**Finding the share of Se replaced by Te at which GaAuGeSe4 (I-4) reaches a target lattice parameter c**

At which share of Se replaced by Te the lattice parameter c of GaAuGeSe4 (I-4) comes to 11.89 Å, within 0.06 Å, is settled here by calculations with MACE-MPA-0 in MACE 0.3.16. Only the settings 0, 25, 50, 75 and 100 % were available for the runs.

With 0 % as the first setting, the result is 10.75 Å. Because the opening run already used the outermost setting and came out too low, the search could move in one direction only. The next run used 25 %, with the result 11.02 Å. The direction was right but the step too small, so the run continues further at 50 %, which yields 11.28 Å. Still short of the target after a step in the right direction, the search goes on to 100 %. The result is 11.89 Å. Here the tolerance is met, and the search stops after four runs in total.